### Search among crystals that contain molybdenum for a target minimum direct gap

From a set of 11 crystals that contain molybdenum, a crystal with a minimum direct gap of 0.666 eV, allowing a deviation of 0.030 eV, is to be found. Each candidate is calculated individually in SIESTA at the optB88-vdW level. Relaxed structures from rev-vdW-DF2 served as input for the calculations reported here. The candidates are listed below together with their mean atomic mass, which is known beforehand.

```json
[
  {"candidate": "MoTeSe", "structure": "P-3m1", "mean atomic mass (u)": 100.8},
  {"candidate": "W2Mo2Te5S3", "structure": "Pm", "mean atomic mass (u)": 107.8},
  {"candidate": "WMoS4", "structure": "P-6m2", "mean atomic mass (u)": 68.0},
  {"candidate": "Mo2SeS3", "structure": "P2_1/m", "mean atomic mass (u)": 61.2},
  {"candidate": "MoTe2", "structure": "P6_3/mmc", "mean atomic mass (u)": 117.0},
  {"candidate": "W3MoSe8", "structure": "Pmm2", "mean atomic mass (u)": 106.6},
  {"candidate": "W3MoSe3S5", "structure": "P3m1", "mean atomic mass (u)": 87.1},
  {"candidate": "W2Mo2Te5Se3", "structure": "P3m1", "mean atomic mass (u)": 119.5},
  {"candidate": "WMo3Te2Se6", "structure": "P3m1", "mean atomic mass (u)": 100.1},
  {"candidate": "WMoTe3Se", "structure": "P3m1", "mean atomic mass (u)": 123.6},
  {"candidate": "Mo2Te3Se", "structure": "P3m1", "mean atomic mass (u)": 108.9}
]
```

In earlier results for crystals that contain molybdenum, the minimum direct gap is mostly smaller when the mean atomic mass is higher. The selection of candidates is based on this. The calculation of W2Mo2Te5Se3 is carried out first and gives 0.730 eV. The last result exceeds the target. A candidate with a higher mean atomic mass is therefore calculated: WMoTe3Se (123.6 u), which yields 0.648 eV. This crystal is therefore accepted as the one looked for, and the search is concluded.